# Crystals that contain arsenic: picking a crystal with the desired effective electron mass

The task is to find, among 10 crystals that contain arsenic, one whose effective electron mass is 0.71 mₑ within 0.01 mₑ. The effective electron mass comes from r2SCAN calculations in VASP 6.6.1, run for one candidate at a time.

Earlier calculations already provide the minimum direct gap of all candidates:

<table>
<tr><th>candidate</th><th>minimum direct gap (eV)</th></tr>
<tr><td>LiAsSe2 (R3m)</td><td>1.4</td></tr>
<tr><td>Al2Ga2SbAs2P (Aem2)</td><td>1.2</td></tr>
<tr><td>Bi4AsIO4 (C2/m)</td><td>0.6</td></tr>
<tr><td>Al3Ga2In2As7 (I-4m2)</td><td>1.2</td></tr>
<tr><td>Li7TaAs4 (C2/c)</td><td>2.1</td></tr>
<tr><td>Si3As3N (P6_3/m)</td><td>1.5</td></tr>
<tr><td>Li6BiAs (P4/mmm)</td><td>1.0</td></tr>
<tr><td>AlGaIn3As3P2 (Cm)</td><td>0.9</td></tr>
<tr><td>Zn2Si2SbAsP2 (P1)</td><td>1.1</td></tr>
<tr><td>AlIn5As4P2 (Pmm2)</td><td>0.7</td></tr>
</table>

For crystals that contain arsenic, earlier results link a larger minimum direct gap to a larger effective electron mass in most cases. This is used to pick the next candidate. The search begins with Bi4AsIO4, which gives 0.16 mₑ. That is too low, so the next pick has a larger minimum direct gap: Li7TaAs4, with 2.1 eV. It gives 0.71 mₑ. That matches the target within the tolerance, so the search stops with this crystal.